To find which of 16 strontium-doped crystals that contain oxygen has a substitution energy of 5.769 eV within 0.200 eV, I calculated the candidates one by one using the unnamed plane-wave code at the PBEsol level.

I list below the distance to the site's neighbours of the candidates, as known from earlier calculations.

| candidate | crystal structure | defect | mean distance to neighbours (Å) |
|---|---|---|---|
| Ba2LaNbO6 | C2/m | Sr-doped, cell of 40 atoms | 2.4225 |
| Ba2ZrO4 | I4/mmm | Sr-doped, cell of 35 atoms | 2.8071 |
| LaYO3 | R32 | Sr-doped, cell of 30 atoms | 2.5156 |
| CaCu2O3 | Pmmn | Sr-doped, cell of 48 atoms | 2.5059 |
| MgVO2 | C2/m | Sr-doped, cell of 32 atoms | 2.3157 |
| BaZnSO | Cmcm | Sr-doped, cell of 32 atoms | 2.7019 |
| Ba3MoO6 | C2/m | Sr-doped, cell of 40 atoms | 2.4536 |
| K2NbSbO6 | Pmm2 | Sr-doped, cell of 40 atoms | 2.7692 |
| BaCaTi2O6 | Amm2 | Sr-doped, cell of 40 atoms | 2.7759 |
| LaN3O6 | R3m | Sr-doped, cell of 50 atoms | 2.6465 |
| LaScO3 | Pnma | Sr-doped, cell of 40 atoms | 2.6777 |
| YTaO4 | P2/c | Sr-doped, cell of 24 atoms | 2.4893 |
| Ba2ScNbO6 | Fm-3m | Sr-doped, cell of 40 atoms | 2.3123 |
| PbTiO3 | P4mm | Sr-doped, cell of 40 atoms | 2.3688 |
| BaNb4O6 | P4/mmm | Sr-doped, cell of 44 atoms | 2.8658 |
| Ca2NbBiO6 | Amm2 | Sr-doped, cell of 40 atoms | 2.4886 |

Earlier results for strontium-doped crystals that contain oxygen show that those with a larger distance to the site's neighbours mostly have a lower substitution energy, and I used this to guide the choice.

A first calculation for Sr-doped Ba3MoO6 gave -0.676 eV. To bring the value up, I chose Sr-doped MgVO2, whose distance to the site's neighbours is smaller at 2.3157 Å. Its result was 1.561 eV. This is too low, so I turned to a crystal with a smaller distance to the site's neighbours: Sr-doped Ba2ScNbO6, whose distance to the site's neighbours is 2.3123 Å. It gave 5.830 eV. With this result inside the tolerance, this crystal is the one sought, found after three runs.